At what biaxial strain in the (001) plane does the density of CrN (rock salt) reach 7.055 g/cm³, to within 0.030 g/cm³? This is answered with a series of LDA calculations in VASP. Runs are possible at -2.4, -1.2, 0, +1.2 and +2.4 % and at no other setting.

A first calculation at 0 % returns 6.789 g/cm³. At this point the result is too low. It is known that stretching a crystal usually lowers its density, so the search moves to -1.2 %, obtaining 6.927 g/cm³. A straight line through the last two runs reaches the target at about -2.3 %. The nearest available setting is -2.4 %, which gives 7.067 g/cm³. This meets the target of 7.055 g/cm³ within the tolerance, which concludes the search.